At which biaxial strain in the (001) plane does the in-plane stress of Ti2NbCo8Cu (Pmm2) reach −2.8 GPa, within 0.5 GPa? We answer this with calculations using MACE-MPA-0 in MACE. Settings in between cannot be run. The allowed settings are -2, -1, +1 and +2 %.

A first run at +2 % gives 4.6 GPa. The last result was too high. The next step follows from the fact that more stretching needs more tensile stress. We therefore try −1 %. The run gives −2.6 GPa. This result matches −2.8 GPa within the tolerance. So the search is complete.